A survey of films that contain mercury for a target work function

The question is which of 11 films that contain mercury has a work function of 4.79 eV, to within 0.08 eV. The work function is calculated for one candidate at a time with the unnamed code at the PBE level.

The mean nearest-neighbour distance of every candidate is already known from previous calculations. The values are as follows.

```
candidate	crystal structure	film	mean nearest-neighbour distance (Å)
Au9HgSn2(100)	C2	13.1 Å	2.827
FeHgPt2(110)	P4/mmm	8.1 Å	2.665
SrAg2Hg(001)	Cmcm	15.1 Å	2.963
Sr3Hg2(100)	P4/mbm	9.1 Å	3.333
Ti2AlHg(110)	–	8 Å, Hg at the surface	2.825
Ba4CdHgSn2(10-10)	R-3m	6.9 Å	3.451
TiCo2Hg(110)	Heusler	6.4 Å	2.469
ZnHgPd2(101)	–	9 Å, Hg at the surface	2.642
NaHg2(11-20)	P6/mmm	10.3 Å	3.140
GaHg2PtPb2(11-20)	R-3m	4.7 Å	2.757
MgHgS2(110)	P4/mmm	10.9 Å	2.637
```

Among films that contain mercury, a larger mean nearest-neighbour distance has generally gone together with a smaller work function in earlier results. The search makes use of this.

1. Starting with Sr3Hg2(100), one obtains a work function of 2.80 eV.
2. To raise the result, a candidate with a smaller mean nearest-neighbour distance is needed, and MgHgS2(110) (2.637 Å) is calculated next, giving 4.97 eV.
3. On a linear estimate from the last two results, the target corresponds to a mean nearest-neighbour distance of roughly 2.695 Å. The closest remaining candidate is FeHgPt2(110), at 2.665 Å, which yields 4.79 eV.

The result agrees with the target of 4.79 eV to within the tolerance, so this crystal is the one required.